The linear thermal expansion coefficient at 300 K of crystals that contain bismuth: a targeted search

This page records a search among 13 crystals that contain bismuth for a linear thermal expansion coefficient at 300 K of 6.97 ×10⁻⁶/K (tolerance 0.80 ×10⁻⁶/K). Each candidate was calculated individually with PBEsol as implemented in VASP. The shear modulus of each candidate is known from earlier calculations and is listed in the table below.

```
candidate       structure  shear modulus (GPa)
NbFeBi       half-Heusler                62.12
Ba2Mg4BiAs3            Cm                30.68
La2BiSb            P4/mmm                29.64
Tl2Bi2Te3Se            Cm                20.77
YPdBi        half-Heusler                41.75
SrBi2O6             P-31m                35.86
Au2SnBi             P-6m2                21.04
K2AuBi               Cmcm                 7.58
Y3ScNi4Bi4          P-43m                55.99
K4CdBi2              R-3m                 5.44
CaAuBi       half-Heusler                28.51
YPtBi        half-Heusler                45.56
LuNiBi       half-Heusler                57.15
```

Earlier results for crystals that contain bismuth show that those with a higher shear modulus mostly have a smaller linear thermal expansion coefficient at 300 K. This tendency guides the choice of the next candidate. The first candidate is La2BiSb, whose linear thermal expansion coefficient at 300 K comes out as 10.56 ×10⁻⁶/K. To lower the result, a candidate with a higher shear modulus is needed. SrBi2O6, at 35.86 GPa, gives 6.97 ×10⁻⁶/K. Since the value is within the tolerance, this crystal is identified as the one sought, and no further candidates need to be examined.